For CdPbTeSe (R3m) I wanted the pressure at which the lattice parameter a reaches 4.195 Å, within 0.007 Å. I searched for it with MACE-MPA-0 calculations in MACE. Runs can be done at 0, 1.5, 3, 4.5 and 6 GPa and at no other setting.

My first run was at 4.5 GPa. It gave 4.228 Å.

The current value is too high. Pressure usually shortens the lattice parameters, so I chose 6 GPa as the next setting. It gave 4.198 Å.

Since this lies within the tolerance, no further runs were needed. The search took two runs in total.